The aim is to find, among 10 crystals of space group F-43m, one with an elastic constant C11 of 348.6 GPa to within 6.0 GPa. Candidates are calculated one after another using HSE06 in the unnamed plane-wave code.

For each candidate, the formation energy is known from earlier calculations and is given here.

| candidate | formation energy (eV/atom) |
|---|---|
| NbVMo2 | -0.08 |
| TiMnIrGe | -0.41 |
| ZrMnIrGe | -0.27 |
| HfTiAl4 | -0.43 |
| HfTaAl4 | -0.37 |
| MnCoRhGe | -0.57 |
| NbRuMo2 | -0.07 |
| TiNbMo2 | -0.02 |
| Fe2PtSi | -0.41 |
| HfMnIrGe | -0.28 |

Guided by earlier results for crystals of space group F-43m, in which a higher formation energy mostly came with a higher elastic constant C11, the search picks its candidates accordingly. Calculation begins with HfTiAl4, which gives 270.5 GPa. Too low a result leads to ZrMnIrGe, a candidate with a higher formation energy (-0.27 eV/atom). The calculation gives 351.1 GPa. With a result of 351.1 GPa, ZrMnIrGe meets the target of 348.6 GPa, and the search ends after two runs.